The aim is to establish the biaxial strain in the (0001) plane for which the strain normal to the plane of TaMoSe2S2 (P-6m2) lies within 0.06 % of −0.26 %. To this end, runs at several settings were made with rev-vdW-DF2 in VASP 6.6.1. Calculations can be performed only at the following settings: -1.6, -0.8, +0.8 and +1.6 %.

At −0.8 %, the starting point, the result is 0.31 %. At this stage the result is too high. It is known that a crystal that is stretched in a plane usually gets thinner across it, and the search therefore moves to +1.6 %, where the value is −0.56 %. A straight line through the last two runs reaches the target at about +0.77 %. The nearest available setting is +0.8 %, which gives −0.28 %. The result is thus close enough to the target, and the search is complete after three runs.

A complete list of the runs, arranged in the order in which they were made, is given below.

| strain (%) | normal strain (%) |
|---|---|
| −0.8 | 0.31 |
| 1.6 | −0.56 |
| 0.8 | −0.28 |